We now seek, among 11 crystals of two elements, a crystal with a maximum atomic spin moment of 1.208 μB, allowing 0.100 μB. The maximum atomic spin moment is obtained with BLYP in SIESTA 5.4.2 for one candidate after another. The crystal structures had been relaxed beforehand with another method, PBE. The following table gives, for each candidate, the density of states near the Fermi level obtained in earlier calculations.

| candidate | DOS within 0.2 eV of the Fermi level (states/eV per atom) |
|---|---|
| Ni3Cu (I4/mmm) | 1.249 |
| Fe3Ge (Cu3Au type) | 0.750 |
| Fe4Ni (R-3m) | 0.991 |
| Fe4Co (I4/m) | 0.523 |
| FeAg3 (Fm-3m) | 0.784 |
| FeCu3 (Fm-3m) | 0.562 |
| Co3Ir2 (Immm) | 1.302 |
| Mn3Ge (Cu3Au type) | 1.163 |
| Ni3Cu (R-3m) | 1.393 |
| Ni5Pt (Cmmm) | 1.613 |
| CrSe (NiAs type) | 0.539 |

Earlier results for crystals of two elements show that those with a higher density of states near the Fermi level mostly have a smaller maximum atomic spin moment. This guides the choice of the next candidate.

The search starts with Ni3Cu (I4/mmm). Its maximum atomic spin moment is 0.521 μB. The value falls short, so we pick Fe4Ni, whose density of states near the Fermi level is lower at 0.991 states/eV per atom. It yields 2.608 μB. A straight line through the last two results puts the target at a density of states near the Fermi level of about 1.164 states/eV per atom. Of the remaining candidates, Mn3Ge comes nearest, at 1.163 states/eV per atom, and it gives 1.808 μB. After three runs, the search stops here with nothing found. Read together with the rule that guided the choice of candidates, the results place the density of states near the Fermi level of the wanted crystal between 1.163 states/eV per atom and 1.249 states/eV per atom. No candidate that remains untried has a density of states near the Fermi level in that interval, and the nearest value obtained was 1.808 μB, for Mn3Ge.